## Selecting among crystals of space group Cm a crystal with a chosen effective hole mass

Our question is which of 10 crystals of space group Cm has an effective hole mass equal to 0.293 mₑ, within a tolerance of 0.020 mₑ. We answer it by calculating one candidate at a time, with vdW-DF-cx in SIESTA. All structures had been relaxed beforehand, using PBE+D3(BJ).

Earlier calculations have already given the band gap of every candidate. These values are collected in the following table.

```
candidate   band gap (eV)
Hf2Sn2Se7S            0.5
W2MoSe3S3             0.9
Hf3SeS5               0.7
AlInS3                1.0
HfSnSe2S2             0.6
Hf3Se2S4              0.6
In2SeS                0.5
AlInSe3               0.5
WMoSeS3               0.8
Sn5Se3S7              0.7
```

For crystals of space group Cm, earlier results suggest a simple rule: where the band gap is larger, the effective hole mass is mostly larger as well. We let this rule guide the search.

A first calculation is made for In2SeS. The result is 0.176 mₑ. We are below the target, so we look for a larger band gap. The choice falls on Hf3Se2S4, with 0.6 eV, which gives 0.302 mₑ. This is the crystal we were looking for, and the search ends here after two runs.